At which strain along [001] under uniaxial stress does the transverse strain of Co3Ni5Si8 (Pm) reach −0.407 %, within 0.080 %? Calculations with PBE in VASP answer this. Only the values -2, -1, +1 and +2 % can be sampled in the calculations.

The search begins at +2 %, which gives −0.737 %. The value is too low at this point. We moved to +1 %, since a crystal that is stretched in one direction usually shrinks across it. The new value is −0.392 %. This is within the tolerance of the target. The search ends here. Interpolation between the runs gives about +1.04 % for a value of exactly −0.407 %.